**A target band gap among crystals that contain zirconium**

Calculations with PBE0@PBE in GPAW 26.7.0 are run on one candidate at a time to find which of 9 crystals that contain zirconium has a band gap of 2.006 eV, within 0.100 eV. The geometries come from an earlier relaxation with PBE+D3(BJ) and were kept as they were for the present calculations.

Each candidate's mean atomic mass was already known, and these values are collected below.

| candidate | structure | mean atomic mass (u) |
|---|---|---|
| ZrHfCl8 | P2 | 55.3 |
| Zr2HfSe6 | R-3 | 92.8 |
| Zr2Br5Cl3 | P1 | 68.8 |
| ZrBrN | Pmmn | 61.7 |
| ZrHf3Se4S4 | P3m1 | 89.2 |
| SrZrBr2O2 | P4mm | 61.8 |
| ZrHfSnSe6 | P3m1 | 95.8 |
| ZrHfSe4 | P-3m1 | 97.6 |
| Zr3Se2S4 | C2/m | 62.2 |

Earlier results for crystals that contain zirconium show that those with a higher mean atomic mass mostly have a smaller band gap, and this guided the choice of candidates.

Calculating ZrHfCl8 first yields a band gap of 5.984 eV. Since the value lies above the target, the search moves to a higher mean atomic mass and takes Zr2HfSe6 (92.8 u), which yields 1.553 eV. From a straight line through the previous two points, the target should correspond to a mean atomic mass of about 89.0 u. The candidate nearest to this is ZrHf3Se4S4, with 89.2 u, which gives 1.987 eV. That result matches the target of 2.006 eV, so this crystal is the one that was sought.